Calculations with r2SCAN+D3(BJ) in VASP 6.6.1, one candidate at a time, should find which of 15 crystals of two elements has a mean nearest-neighbour distance of 2.638 Å within 0.060 Å.

The following table shows the mean atomic mass, known in advance for every candidate.

```
candidate           mean atomic mass (u)
SiBr4 (P2_1/c)                      69.5
LaIn3 (Cu3Au type)                 120.8
ZrTe2 (CdI2 type)                  115.5
RuO4 (C2/c)                         33.0
LiC12 (P6/mmm)                      11.6
MgO (wurtzite)                      20.2
Sb2Se5 (C2/m)                       91.2
SiC (Pmma)                          20.0
Sb2Te3 (Immm)                      125.3
MgF2 (rutile)                       20.8
SO2 (Aea2)                          21.4
PtS2 (P6_3/mmc)                     86.4
PtP2 (CdI2 type)                    85.7
In3Se4 (C2/m)                       94.3
TeI (Aea2)                         127.2
```

Earlier results for crystals of two elements guide the search. In these crystals, the mean nearest-neighbour distance is mostly larger when the mean atomic mass is higher.

Starting with PtP2, we find a mean nearest-neighbour distance of 2.425 Å.

The value falls short, so the search moves to a higher mean atomic mass. In3Se4, at 94.3 u, returns 2.721 Å.

The last two points, on a straight line, place the target near a mean atomic mass of 91.9 u. We choose Sb2Se5, whose mean atomic mass of 91.2 u comes closest, and obtain 2.627 Å.

With 2.627 Å, Sb2Se5 meets the target of 2.638 Å, and the search ends after three runs.